At which pressure does the lattice parameter a of Al3In2P4N (R3m) reach 3.75 Å, within 0.01 Å? Calculations with LDA in CP2K are used to answer this question. Within this study, a crystal can be computed at 0, 2, 4 and 6 GPa only.

An initial run is made at 6 GPa, and it gives 3.72 Å. It is well established that pressure usually shortens the lattice parameters. As the current result was too low, the setting 2 GPa was the sensible next choice, and it returned 3.78 Å. A linear estimate from the two most recent results points to roughly 4.0 GPa. The closest setting that can be used is 4 GPa, and it yields 3.75 Å. The result falls within the tolerance, which concludes the search.